Picking out a crystal with the right ionisation energy from films that contain cadmium

Which of these 9 films that contain cadmium has an ionisation energy of 4.334 eV, to within 0.060 eV? To find out, we calculate the ionisation energy for one candidate at a time, using PBE+D4 in CP2K.

For each candidate, the band gap is already known from earlier calculations. The table that follows lists them.

| candidate | crystal structure | film | band gap (eV) |
|---|---|---|---|
| Cd3TeSe2(110) | – | 13 Å, Te at the surface | 0.925 |
| Cd3Se2S(110) | – | 13 Å, S at the surface | 1.141 |
| ZnCdTe2(11-20) | P3m1 | 9.0 Å | 1.899 |
| Cd2SbAs(010) | – | 8 Å, Sb at the surface | 0.472 |
| Cd2BiAs(010) | – | 8 Å, Bi at the surface | 0.269 |
| CaCdF4(11-20) | R-3m | 7.6 Å | 3.802 |
| Cd2AsP(010) | – | 8 Å, P at the surface | 0.650 |
| CdSe(110) | zinc blende | 8.7 Å | 1.414 |
| Cd2HgSeS2(11-20) | P3m1 | 4.2 Å | 1.801 |

When we choose among the candidates, a pattern from earlier results helps. In films that contain cadmium, those with a larger band gap mostly also have a higher ionisation energy.

We begin the search with Cd2BiAs(010). The result is 4.016 eV.

Since the value is too low, a crystal with a larger band gap is chosen next. This is Cd2SbAs(010), with 0.472 eV, and it gives 4.192 eV.

Too low, so next comes Cd2AsP(010) with a larger band gap of 0.650 eV, giving 4.578 eV.

Here the search stops without a result. If we follow the rule that guided it and look at the values gathered so far, the band gap we are after should be between 0.472 eV and 0.650 eV. No untried candidate sits inside those bounds. Of all the crystals we computed in three runs, Cd2SbAs(010) came closest, with a value of 4.192 eV.